Goal: a minimum optical phonon frequency of 85.19 cm⁻¹, within 4.00 cm⁻¹, among 8 crystals of space group R3 that contain germanium. Method MACE-MPA-0, program MACE 0.3.16, one crystal per run. Candidates with their bulk modulus, as calculated before:

| candidate | bulk modulus (GPa) |
|---|---|
| Mg4SiGeSn2O12 | 182 |
| Pd3RuSi3Ge | 103 |
| InCo4Ge3 | 139 |
| Pt3RuSi3Ge | 170 |
| Ni3RuSi3Ge | 180 |
| Ti3MoGe4 | 151 |
| Co8Si7Ge | 245 |
| Fe4Si3Ge | 172 |

Previous results for crystals of space group R3 that contain germanium: higher bulk modulus, mostly higher minimum optical phonon frequency. Used to order the candidates.

1. Start with Ni3RuSi3Ge: 111.73 cm⁻¹.
2. Above target. The next candidate, Ti3MoGe4, has a lower bulk modulus of 151 GPa and returns 83.05 cm⁻¹.

That meets the target of 85.19 cm⁻¹, so this crystal is the one looked for. Stopped after two runs.